Which of 11 crystals that contain sulfur has a maximum zone-centre phonon frequency without LO shift of 263.09 cm⁻¹, within 6.00 cm⁻¹, is determined by calculating the maximum zone-centre phonon frequency without LO shift for one candidate at a time with MACE-MPA-0+D3(BJ) in MACE. The volume per atom of each candidate is known from earlier calculations and is listed below.

| candidate | structure | volume per atom (Å³) |
|---|---|---|
| Ga4TeSeS2 | P3m1 | 23.8 |
| CdS | wurtzite | 25.3 |
| Zn3BeCd4S8 | Pm | 21.4 |
| Al4TeSe2S | P3m1 | 25.2 |
| Mg3Zn2Hg3S8 | C2/m | 20.1 |
| In2SeS | P-3m1 | 28.8 |
| ZrTiSn2S8 | P2 | 21.5 |
| In2SeS | P-6m2 | 28.7 |
| Ag2Bi2SO3 | Imm2 | 18.1 |
| MgZn3S4 | P3m1 | 20.2 |
| In8Se7S | P3m1 | 29.8 |

Among crystals that contain sulfur, a larger volume per atom has mostly gone with a lower maximum zone-centre phonon frequency without LO shift in earlier results. The choice of candidate is guided by this.

A value of 506.99 cm⁻¹ is calculated for the first candidate, Zn3BeCd4S8. With the result too high, In8Se7S is calculated next, as its volume per atom of 29.8 Å³ is larger. The value obtained is 260.61 cm⁻¹. This crystal is therefore the one sought, and the search ends after two runs.